Goal: among 10 crystals that contain cadmium, find one whose elastic constant C11 is 72.0 GPa within 7.0 GPa. Method: SevenNet-l3i5 calculations in SevenNet, one candidate after another.

From earlier calculations, the formation energy of every candidate is already known:

| candidate | structure | formation energy (eV/atom) |
|---|---|---|
| AlInCdO4 | R3m | -1.8782 |
| MgZn3Cd2O6 | R3 | -1.4650 |
| Cd7Pd3 | Im-3m | -0.2259 |
| Sr2Cd5Co5 | P-6m2 | 0.0692 |
| CdPtCl6 | R-3 | -0.6479 |
| ScCdGe | P6_3mc | -0.3835 |
| ZnAl4CdO8 | F-43m | -2.5200 |
| Mg2Cd2SeS3 | P3m1 | -0.9999 |
| YCd4SbO4 | P4/mmm | -1.2321 |
| In2CdGeO6 | R3 | -1.4788 |

For crystals that contain cadmium, earlier results give a useful rule: when the formation energy is higher, the elastic constant C11 is mostly lower. The choice below follows this rule.

We start with In2CdGeO6, which gives 254.5 GPa.

Too high. Following the rule of thumb, we pick Sr2Cd5Co5, with a higher formation energy of 0.0692 eV/atom. The result is 76.7 GPa.

This result is within the tolerance, so this is the crystal being sought.